# Adjusting the lattice parameter c of Ta2O5 (C2/c) by varying the pressure

We look for the pressure that brings the lattice parameter c of Ta2O5 (C2/c) to 5.4160 Å within 0.0060 Å, calculating with PBEsol in the unnamed plane-wave code. Calculations are available only at the following settings: 0, 3, 6 and 9 GPa.

The first run, at 0 GPa, gives 5.5254 Å. The value so far is too high. Since pressure usually shortens the lattice parameters, the next run moves to 6 GPa, which gives 5.4476 Å. A straight line through the last two runs reaches the target at about 8.4 GPa. The nearest available setting is 9 GPa, which gives 5.4123 Å. With this the target of 5.4160 Å is met within the tolerance, and the search is complete.